The task is to find the biaxial strain in the (0001) plane at which TiNiO3 (R3c) has a strain normal to the plane of -1.08 %, within 0.20 %, using PBE in VASP 6.6.1. Calculations are available only at -2, -1, +1 and +2 %.

The first result, at +2 %, is -1.85 %.
So far the result is too low, and a crystal that is stretched in a plane usually gets thinner across it. The search therefore continues with +1 %, giving -0.95 %.
This meets the target of -1.08 % within the tolerance after two runs.
Interpolating between the runs gives about +1.14 % for exactly -1.08 %.